## Screening crystals of three elements by effective hole mass

This search looked for an effective hole mass of 0.317 mₑ, within 0.070 mₑ, among 12 crystals of three elements. The effective hole mass was computed candidate by candidate with r2SCAN in the unnamed code.

Values of band gap for all candidates were available from earlier calculations and are tabulated below.

| candidate | structure | band gap (eV) |
|---|---|---|
| CsRbO2 | Imm2 | 2.168 |
| AlBiO3 | P6_3/mmc | 1.762 |
| Al3As2P | P3m1 | 1.741 |
| ScAlO3 | C2/c | 4.523 |
| NaLiO2 | P3m1 | 2.554 |
| ZnCd2Se3 | Imm2 | 1.194 |
| LuSiO | R-3m | 0.883 |
| MgGeO2 | P2_1/m | 2.800 |
| Sr3CaO4 | Pm-3m | 3.824 |
| Ag2SiSe3 | Cmc2_1 | 0.960 |
| ZrSi5N8 | R-3m | 2.162 |
| ZnCd4Te5 | Imm2 | 1.219 |

The choice of candidates followed a trend seen in earlier results for crystals of three elements: where the band gap was larger, the effective hole mass was mostly larger as well. For Sr3CaO4, the first candidate, the result was 0.928 mₑ. The result lay above the target. The next candidate, MgGeO2, had a smaller band gap (2.800 eV) and gave 1.088 mₑ. MgGeO2 did not follow the rule of thumb: its result moved away from the target. Factors besides the band gap played a part, and further candidates were calculated. Since the value exceeded the target, Al3As2P was chosen for its smaller band gap of 1.741 eV. Its result was 0.300 mₑ. This crystal met the target, so the search stopped here.